Among 9 crystals that contain potassium, the aim is a band gap of 4.3 eV (tolerance 0.2 eV). Candidates are calculated one by one using r2SCAN in VASP 6.6.1.

The candidates and their volume per atom, as obtained in earlier calculations, are:

\begin{tabular}{lrr}
\hline
candidate & structure & volume per atom (Å³) \\
\hline
KY3F10 & Fm-3m & 13.7 \\
KB3H8 & Cmcm & 9.7 \\
KSc & P2\_13 & 39.0 \\
KH3O2 & P2\_1/c & 10.2 \\
K3SBr & Pm-3m & 42.2 \\
KAgF2 & R-3m & 16.5 \\
KF & CsCl type & 16.1 \\
K2BrF & R-3m & 26.3 \\
KBr & zinc blende & 50.2 \\
\hline
\end{tabular}

Among crystals that contain potassium, previous calculations indicate that those with a larger volume per atom tend to have a smaller band gap. The search uses this trend.

Starting with KY3F10, we obtain a band gap of 7.6 eV.

To lower the result, the search moves to a larger volume per atom with KSc (39.0 Å³), which gives 0.0 eV.

From a straight line through the latest two points, the target corresponds to a volume per atom of about 24.7 Å³. We calculate K2BrF (26.3 Å³), the closest match, and obtain 4.7 eV.

Within the candidate set, the search yields no hit. The expected volume per atom of the wanted crystal, inferred from the results and the guiding rule, lies between 26.3 Å³ and 39.0 Å³. No untried candidate falls in this range. The closest computed value is 4.7 eV, for K2BrF.